**A crystal with a wanted substitution energy among gallium-doped crystals**

The task is to find, among 14 gallium-doped crystals, a crystal whose substitution energy is 0.52 eV within 0.10 eV. Each candidate is computed in turn with PBEsol in VASP.

Earlier calculations give the following values of change in volume per atom for the candidates.

```
candidate   crystal structure                                                                 defect  change in volume (%)
C                        Ia-3                                             Ga-doped, cell of 32 atoms                 5.644
CuAuSn2                    R3                                             Ga-doped, cell of 24 atoms                 0.297
MgZnCdO3               P2_1/m                                             Ga-doped, cell of 24 atoms                −0.573
In2Pt8As               P4/mmm                                             Ga-doped, cell of 44 atoms                −0.638
HfTiSi2C4                P3m1                                             Ga-doped, cell of 32 atoms                 1.103
Ag3Au              Cu3Au type                                             Ga-doped, cell of 32 atoms                −0.094
BSb               zinc blende                                             Ga-doped, cell of 54 atoms                 1.912
Pt2SiGe                Pmn2_1                                             Ga-doped, cell of 32 atoms                −0.345
CdHgS2                    R3m                                             Ga-doped, cell of 28 atoms                −0.460
BaAl2Sb2O7                R32                                             Ga-doped, cell of 48 atoms                 0.579
SnC                      P3m1                                             Ga-doped, cell of 30 atoms                −1.505
Al4CuRu                  I422                                             Ga-doped, cell of 24 atoms                 0.052
In2S3                    P6_1                                             Ga-doped, cell of 30 atoms                −1.545
MgZnO2                     Cm  Ga-doped, −1.5% biaxial strain in the (10-10) plane, cell of 36 atoms                 0.520
```

Since earlier results for gallium-doped crystals show that a larger change in volume per atom mostly comes with a higher substitution energy, the change in volume per atom serves as a guide. The first candidate is Ga-doped Al4CuRu, whose substitution energy comes out as 0.20 eV. Too low, then. Next is Ga-doped CuAuSn2, whose change in volume per atom of 0.297 % is larger, and it yields 0.51 eV. This is the crystal we were looking for, so the search ends.